Longitudinal speed of sound among crystals that contain lithium

The question addressed here is which of 9 crystals that contain lithium has a longitudinal speed of sound of 3.47 km/s, within 0.06 km/s. The longitudinal speed of sound is calculated for one candidate at a time with PBE in SIESTA. The following table lists the candidates together with their mean atomic mass, which is already known.

| candidate | structure | mean atomic mass (u) |
|---|---|---|
| LiMgSn | half-Heusler | 50.0 |
| Li3AuBr4 | I4/mmm | 67.2 |
| Li2MgSb | P4/mmm | 40.0 |
| Li3Cu | Cu3Au type | 21.1 |
| Li4I3Br | Pm-3m | 61.0 |
| Li2HfN2 | P-3m1 | 44.1 |
| Li5GaTeN2 | P4/mmm | 28.9 |
| Li3NbS4 | P-43m | 30.2 |
| Li2La | P6/mmm | 50.9 |

Earlier results for crystals that contain lithium show that those with a higher mean atomic mass mostly have a lower longitudinal speed of sound, and this tendency guides the choice of candidates. The initial candidate, Li3AuBr4, gives a value of 3.08 km/s. This result is too low, so a crystal with a lower mean atomic mass is taken next: Li4I3Br, whose mean atomic mass is 61.0 u. It gives 3.32 km/s. Because this value is below the target, the next calculation concerns Li2La, whose mean atomic mass is lower, at 50.9 u. It returns 3.45 km/s. This crystal is therefore the one sought, and the search concludes.